Screening crystals of space group R-3 for a specified minimum direct gap

Which of 12 crystals of space group R-3 has a minimum direct gap of 1.148 eV, within 0.200 eV? The minimum direct gap is calculated with PBE in SIESTA, one candidate at a time. Structures were relaxed beforehand with PBEsol. Known mean atomic mass of the candidates:

```json
[
  {"candidate": "Li8ZrO6", "mean atomic mass (u)": 16.2},
  {"candidate": "Na2TaNbO6", "mean atomic mass (u)": 41.6},
  {"candidate": "Li2NbBiO6", "mean atomic mass (u)": 41.2},
  {"candidate": "CaMgGe2O6", "mean atomic mass (u)": 30.6},
  {"candidate": "Ba2CdB6O12", "mean atomic mass (u)": 30.7},
  {"candidate": "TaNbAg2O6", "mean atomic mass (u)": 58.6},
  {"candidate": "NaNbO3", "mean atomic mass (u)": 32.8},
  {"candidate": "HfCdB2O6", "mean atomic mass (u)": 40.9},
  {"candidate": "CaMgSi2O6", "mean atomic mass (u)": 21.7},
  {"candidate": "KSbO3", "mean atomic mass (u)": 41.8},
  {"candidate": "SiSn3O8", "mean atomic mass (u)": 42.7},
  {"candidate": "CaMgC2O6", "mean atomic mass (u)": 18.4}
]
```

Within crystals of space group R-3, earlier results show mean atomic mass and minimum direct gap mostly moving in opposite directions, a higher mean atomic mass with a smaller minimum direct gap. This guides the search. Starting with Na2TaNbO6 gives a minimum direct gap of 2.276 eV. Too high. Next is a crystal with a higher mean atomic mass: SiSn3O8, at 42.7 u. It gives 1.258 eV. The result is within the tolerance. This crystal is the one sought, found after two runs.